The task is to pick from 12 films with (111) faces the one whose work function is 5.0 eV, to within 0.1 eV. Each candidate in turn is calculated with PBE, using VASP.

From earlier calculations, the candidates have these mean nearest-neighbour distances:

| candidate | crystal structure | film | mean nearest-neighbour distance (Å) |
|---|---|---|---|
| FePd3(111) | Cu3Au type | 4.5 Å | 2.5816 |
| In2Cd3Ag3(111) | – | 10 Å, Cd at the surface | 2.9861 |
| HfIr3(111) | Cu3Au type | 4.6 Å | 2.6859 |
| La3Sn(111) | Cu3Au type | 11.7 Å | 3.4257 |
| GdTl3(111) | Cu3Au type | 5.5 Å | 3.1805 |
| Li3In2Ag3(111) | – | 10 Å, Li at the surface | 2.8596 |
| Ni2Pt3(111) | – | 12 Å, Ni at the surface | 2.6179 |
| Al3Ag(111) | Cu3Au type | 4.7 Å | 2.8758 |
| Cs2WCl6(111) | Fm-3m | 12.2 Å | 2.6778 |
| Fe5Ni9Pd6(111) | – | 10 Å, Pd at the surface | 2.4807 |
| NbRu3(111) | Cu3Au type | 11.2 Å | 2.6673 |
| Al2Pd(111) | antifluorite | 13.7 Å | 2.5406 |

Among films with (111) faces, those with a larger mean nearest-neighbour distance mostly have a smaller work function, according to earlier results. The search follows this.

HfIr3(111) is tried first. Its work function is 4.5 eV.

That is too low. So we take a crystal with a smaller mean nearest-neighbour distance: Al2Pd(111), at 2.5406 Å. It gives 4.2 eV.

The result for Al2Pd(111) went the wrong way. The mean nearest-neighbour distance does not fully control the result. The search continues. Since the value is too low, the next candidate has a smaller mean nearest-neighbour distance. That is Fe5Ni9Pd6(111), with 2.4807 Å. Its result is 5.1 eV.

This is the crystal we looked for.